Calculations with PBE in the unnamed code were used to determine at which biaxial strain in the (010) plane the mean nearest-neighbour distance of ZrTiCr2Fe2 (Amm2) comes to 2.492 Å, within 0.005 Å. Runs are available at -3, -2, -1 and 0 % and at no other settings, which means the setting in question can only be one of these.

The first run, at −3 %, gives 2.457 Å. It is known that stretching a crystal usually moves its atoms apart. With the current value too low, this pointed the search toward −1 %, and the run there gave 2.502 Å. The runs at −3 % and −1 % fall on either side of the target, and a run at −2 %, between them, gives 2.479 Å. Although 2.492 Å falls between the results of the adjacent settings −2 % and −1 %, neither lies within the tolerance, so the search ends without a match. The best available setting is −1 %, giving 2.502 Å, and interpolating linearly between the two results gives about −1.4 %.